Calculations with LDA, run in VASP, are made one candidate at a time to find which of 13 crystals of space group I4_1/amd reaches a volume per atom of 8.87 Å³, within 0.50 Å³. Already available for all candidates is the mean atomic mass, shown in the table.

```json
[
  {"candidate": "LiAgH2", "mean atomic mass (u)": 29.21},
  {"candidate": "CeO2", "mean atomic mass (u)": 57.37},
  {"candidate": "HfTiO4", "mean atomic mass (u)": 48.39},
  {"candidate": "Cu2HgO4", "mean atomic mass (u)": 55.95},
  {"candidate": "NaBiS2", "mean atomic mass (u)": 74.02},
  {"candidate": "YInN2", "mean atomic mass (u)": 57.94},
  {"candidate": "GaCuSe2", "mean atomic mass (u)": 72.80},
  {"candidate": "MgCuO2", "mean atomic mass (u)": 29.96},
  {"candidate": "GeO2", "mean atomic mass (u)": 34.88},
  {"candidate": "Ti2N", "mean atomic mass (u)": 36.58},
  {"candidate": "Ta2N", "mean atomic mass (u)": 125.30},
  {"candidate": "TaO2", "mean atomic mass (u)": 70.98},
  {"candidate": "Sb", "mean atomic mass (u)": 121.76}
]
```

Earlier results indicate that, for crystals of space group I4_1/amd, the volume per atom is mostly larger where the mean atomic mass is higher. The choice of candidates follows this pattern.

Calculating HfTiO4 first gives a volume per atom of 11.71 Å³. Too high. A lower mean atomic mass should help, so GeO2 (34.88 u) comes next and yields 10.26 Å³. The result lies above the target. The next candidate therefore has a lower mean atomic mass: LiAgH2, at 29.21 u, which gives 8.56 Å³. This crystal meets the target within the tolerance, which ends the search after three runs.